Dependence of the lattice parameter c of CaZrI2O2 (P4mm) on the pressure

This section determines the pressure that brings the lattice parameter c of CaZrI2O2 (P4mm) to 8.89 Å, to within 0.02 Å, using LDA as implemented in CP2K. Calculations are available only at the settings 0, 0.5, 1 and 2 GPa.

The initial run is made at 0 GPa and gives 8.98 Å. The value so far is too high. Since pressure usually shortens the lattice parameters, the next run used 1 GPa, which gave 8.80 Å. From the last two runs, a linear estimate puts the target at roughly 0.50 GPa. At 0.5 GPa, the nearest setting available, the result is 8.89 Å. This meets the target of 8.89 Å within the tolerance, and the search concludes after three runs.

All of the runs described so far are collected in the following table in the order in which they were made.

| pressure (GPa) | c (Å) |
|---|---|
| 0 | 8.98 |
| 1 | 8.80 |
| 0.5 | 8.89 |